Which of 11 crystals that contain selenium has a band gap of 1.57 eV, within 0.06 eV? The band gap is calculated with r2SCAN+D4 in VASP 6.6.1, one candidate at a time. Structural relaxation was done in advance, with PBE+D3(BJ).

Candidates, with their mean atomic mass as already known:

```
candidate      structure  mean atomic mass (u)
Te5Se                 C2                119.50
Ga2SeS              P3m1                 62.62
Ga3InTeSe3          P3m1                 86.06
GaIn3TeSe2S         P31m                 91.47
GaSbTe2Se            R3m                105.13
AlInSe3               Cm                 75.74
InSbSe3              R3m                 94.70
Bi2Sb2Te2Se3S         Cm                118.57
Al2SeS            P6_3mc                 41.25
Bi2Sb2Te3Se3          Pm                128.12
Ga2TeSe2             R3m                 85.00
```

Among crystals that contain selenium, a higher mean atomic mass has mostly gone with a smaller band gap in earlier results. The search uses this as a guide.

The first candidate is Ga3InTeSe3. Its band gap comes out as 0.76 eV.

This is too low, so the next candidate has a lower mean atomic mass: Ga2SeS, with 62.62 u. It gives 1.57 eV.

With this result inside the tolerance, the crystal is identified and the search is complete after two runs.